Searching among films that contain indium for a given surface energy

The task: find which of 11 films that contain indium reaches a surface energy of 0.372 J/m², within 0.020 J/m², calculating one candidate at a time with PBE in VASP. Known values of mean nearest-neighbour distance from earlier calculations:

```
candidate           crystal structure    film  mean nearest-neighbour distance (Å)
InAlSb2(010)                       Cm   5.7 Å                                2.909
ZnIn2(101)                     I4/mcm   4.4 Å                                2.828
InBi(100)                      P4/nmm   9.9 Å                                3.140
InNiCu(11-20)                    P3m1   6.5 Å                                2.568
AlGaInP3(11-20)                  P3m1   8.0 Å                                2.387
Ga4InAs5(100)                    Imm2   8.3 Å                                2.491
GaIn2AsP2(010)                   Imm2   4.2 Å                                2.457
Ga4InP5(100)                     Imm2   7.9 Å                                2.378
Al2In3SbAs4(11-20)                R3m   4.3 Å                                2.539
In2Ni3Bi2(110)                   C2/m   8.0 Å                                2.631
GaInN2(010)                    Pmc2_1  17.7 Å                                2.010
```

In earlier results for films that contain indium, mean nearest-neighbour distance and surface energy mostly move in opposite directions, a larger mean nearest-neighbour distance coming with lower values of surface energy. The next candidate is chosen accordingly.

The search starts with Ga4InP5(100): 0.680 J/m². The value is too high, so InNiCu(11-20) is tried next for its larger mean nearest-neighbour distance of 2.568 Å. It gives 0.978 J/m². The result for InNiCu(11-20) moved away from the target, against the rule of thumb, so the mean nearest-neighbour distance is not all that counts. The search goes on. Since the value is above the target, the search moves to a larger mean nearest-neighbour distance. InBi(100), at 3.140 Å, yields 0.365 J/m². This is the crystal that was looked for, and the search ends.